Among 11 crystals of the CdI2 type, one with a maximum zone-centre phonon frequency without LO shift of 254.01 cm⁻¹, within 5.00 cm⁻¹, is sought. Calculations use PET-OMat-S in UPET 0.3.1, one candidate per run. Earlier calculations provide the following mean nearest-neighbour distances for the candidates.

| candidate | mean nearest-neighbour distance (Å) |
|---|---|
| IrTe2 | 2.67 |
| CoCu2 | 2.51 |
| Ta2N | 2.19 |
| Al2Ni | 2.48 |
| Cu2Ir | 2.58 |
| VTe2 | 2.71 |
| NiRu2 | 2.62 |
| Co2Cu | 2.44 |
| Nb2Ge | 2.67 |
| VCo2 | 2.49 |
| NaGe2 | 2.74 |

Earlier results for crystals of the CdI2 type show that those with a larger mean nearest-neighbour distance mostly have a lower maximum zone-centre phonon frequency without LO shift. This guides the choice of the next candidate.

The first candidate is IrTe2, with a maximum zone-centre phonon frequency without LO shift of 167.33 cm⁻¹. To raise the value, CoCu2 (mean nearest-neighbour distance 2.51 Å, so smaller) is tried: 243.31 cm⁻¹. Linear estimate: mean nearest-neighbour distance near 2.49 Å. The nearest remaining candidate, VCo2 at 2.49 Å, gives 254.69 cm⁻¹. The target is met within the tolerance, and this crystal ends the search.